## Matching a target density within crystals that contain molybdenum

We are looking for a crystal among 8 crystals that contain molybdenum with a density of 6.47 g/cm³, give or take 0.20 g/cm³. Each candidate is calculated in turn with PET-OMAD-S in UPET 0.3.1.

Here are the candidates with their known mean atomic mass:

```
candidate   structure  mean atomic mass (u)
ZrMoO4F2         Pmmm                  36.1
Nb2W2Mo          C2/m                 129.9
Hf2TiMoSi4       Pmmm                  76.6
HfNb2Mo3N6      P-6m2                  61.3
Ti2Ru3Mo       P4/mmm                  82.5
WMoSn2O10          Pm                  48.4
TiMoSnC          Pmm2                  68.6
WMoO5            Cmcm                  51.4
```

Earlier results for crystals that contain molybdenum show that those with a higher mean atomic mass mostly have a higher density. We use that to pick the next candidate.

We start with ZrMoO4F2, which gives 3.82 g/cm³. The result is below the target, so we move to a higher mean atomic mass and try TiMoSnC, at 68.6 u. It gives 6.53 g/cm³. The result falls inside the tolerance, so this crystal is the one we were after.